This section shows how to search a set of 11 crystals that contain cobalt for a basal-plane product of resistivity and mean free path of 12.038 ×10⁻¹⁶ Ω m², within 0.500 ×10⁻¹⁶ Ω m². The basal-plane product of resistivity and mean free path of each candidate is calculated in turn with PBE in VASP. The table below lists the volume per atom of each candidate, as known from earlier calculations.

\begin{tabular}{lrr}
\hline
candidate & structure & volume per atom (Å³) \\
\hline
CoRh & WC type & 12.831 \\
Co2PtRh & R-3m & 13.250 \\
LaCo2As2 & I4/mmm & 17.423 \\
Al3CoRh2 & P-3m1 & 12.941 \\
Co2NiAg & P4mm & 12.634 \\
MnCo3 & P-6m2 & 10.702 \\
Ti5Co & R-3m & 16.029 \\
Fe2CoNi & P4mm & 11.337 \\
CoPdPt & P3m1 & 14.196 \\
CoNi2Pd & P-6m2 & 12.207 \\
CoNiPd & P3m1 & 12.591 \\
\hline
\end{tabular}

For crystals that contain cobalt, earlier results suggest a simple rule: where the volume per atom is larger, the basal-plane product of resistivity and mean free path is mostly larger as well. We let this rule guide the search.

For the first run we choose MnCo3, and obtain 4.877 ×10⁻¹⁶ Ω m².

The result lies below the target. We therefore turn to Co2PtRh, which has a larger volume per atom of 13.250 Å³, and obtain 4.930 ×10⁻¹⁶ Ω m².

The result falls short of the target. Following the rule of thumb, we move to a larger volume per atom and calculate Ti5Co, whose volume per atom is 16.029 Å³. The result is 12.362 ×10⁻¹⁶ Ω m².

Since the value lies within the tolerance, this is the crystal we set out to find. In total the search required three runs.